Using PBEsol in VASP 6.6.1, we look for a crystal with a longitudinal speed of sound of 3.50 km/s, within 0.08 km/s, among 12 crystals that contain hafnium. The candidates are calculated one by one.

The table below lists the mean nearest-neighbour distance for each candidate, taken from earlier calculations.

| candidate | structure | mean nearest-neighbour distance (Å) |
|---|---|---|
| Y2Hf2O7 | C2/m | 2.006 |
| HfNbNO3 | P2_1 | 2.011 |
| HfTaCN | P4/mmm | 2.229 |
| HfTiCN | P4/mmm | 2.197 |
| HfRu | CsCl type | 2.774 |
| HfNbGe2 | P4/mmm | 2.638 |
| HfSiS4 | I4_1/amd | 2.203 |
| HfSe2 | P2_1/c | 2.641 |
| Sr2HfTiO6 | Amm2 | 2.072 |
| HfSi2 | Fddd | 2.623 |
| RbScHf2O6 | P4/mmm | 2.112 |
| HfGeO4 | I4_1/amd | 1.808 |

Earlier results tell us something useful here: among crystals that contain hafnium, the longitudinal speed of sound is mostly lower when the mean nearest-neighbour distance is larger. The choice of candidates follows this trend.

We start with HfTiCN. Its longitudinal speed of sound is 7.49 km/s. That is too high, so the next candidate should have a larger mean nearest-neighbour distance: HfSe2, with 2.641 Å. It gives 3.54 km/s. This is within the tolerance, so this crystal is the one we were looking for.